Question: which of 8 crystals of space group Pmn2_1 that contain oxygen has a minimum optical phonon frequency of 91.66 cm⁻¹, within 3.00 cm⁻¹? The minimum optical phonon frequency is calculated with r2SCAN in the unnamed code, one candidate at a time.

From earlier calculations, the candidates have the following volumes per atom:

| candidate | volume per atom (Å³) |
|---|---|
| GaHO2 | 7.9 |
| TiGeO4 | 9.9 |
| ZnCdO2 | 13.7 |
| InHO2 | 10.0 |
| Li3TaO4 | 11.2 |
| ZrGeO4 | 11.1 |
| LuHO2 | 10.9 |
| AlHO2 | 7.1 |

Since a larger volume per atom has mostly meant a lower minimum optical phonon frequency for crystals of space group Pmn2_1 that contain oxygen in earlier results, the next candidate is picked by its volume per atom.

The search starts with ZrGeO4, which gives 114.73 cm⁻¹.

This is too high. The next candidate should have a larger volume per atom. Li3TaO4, at 11.2 Å³, gives 92.07 cm⁻¹.

With this result the search has found its crystal, after two runs.